**Setting the minimum direct gap of Ti3GeO8 (P312) by strain along [0001] under uniaxial stress**

Which strain along [0001] under uniaxial stress gives Ti3GeO8 (P312) a minimum direct gap of 4.06 eV? A deviation of up to 0.01 eV is accepted. The minimum direct gap is calculated with r2SCAN in the unnamed code. Runs are possible only at -4.5, -3, -1.5 and 0 %.

Start at 0 %. This gives 4.03 eV.

The result is too low, and the first run sat at the edge of the range. So only one direction is left. Running −3 % gives 4.10 eV.

The linear estimate from the last two runs is about −1.3 %. We take −1.5 %, the nearest available, and obtain 4.07 eV.

This meets the target, 4.06 eV, within the tolerance. The search took three runs.